The band gap of AlN (rock salt) is to be brought to 3.981 eV (tolerance 0.050 eV) by varying the biaxial strain in the (110) plane. Each run uses PBE in VASP 6.6.1. Only the following settings are open for runs: -4.5, -3, -1.5 and 0 %.

The first calculation, at 0 %, yields 4.426 eV. The starting setting was the end of the available range, and its value was too high. The search can move in one direction only. Next: -3 %, giving 3.967 eV. The target was 3.981 eV, and this result is within tolerance. Done.